At which biaxial strain in the (111) plane does the strain normal to the plane of BaCaTi2O6 (Fm-3m) reach -0.41 %, within 0.07 %? Calculations with rigid-ion Morse in LAMMPS answer this. Runs are possible only at the following settings: -1.5, -0.75, +0.75 and +1.5 %.

Starting at -0.75 % gives 0.38 %. So far the result is too high, and because a crystal that is stretched in a plane usually gets thinner across it, the search moves to +1.5 %: -0.72 %. The last two runs, joined by a straight line, put the target at about +0.87 %. The run at +0.75 %, nearest available, gives -0.37 %. This meets the target within the tolerance. The search ends after three runs.